The question was at which pressure the lattice parameter c of ZrTiSi2 (Pmmm) would reach 4.24 Å, within 0.01 Å, and we answered it with PBEsol calculations in GPAW 26.7.0. Only the settings 0, 2, 4, 6 and 8 GPa are admissible for the calculations.

We started at 0 GPa and got 4.35 Å. Since pressure usually shortens the lattice parameters, and our value was too high, we went to 4 GPa next. It came out at 4.28 Å. We drew a straight line through the last two points, which hit the target near 6.3 GPa. We ran at 6 GPa, the closest setting we had, and got 4.24 Å. With 4.24 Å at 6 GPa, the target was met. That took three runs in total.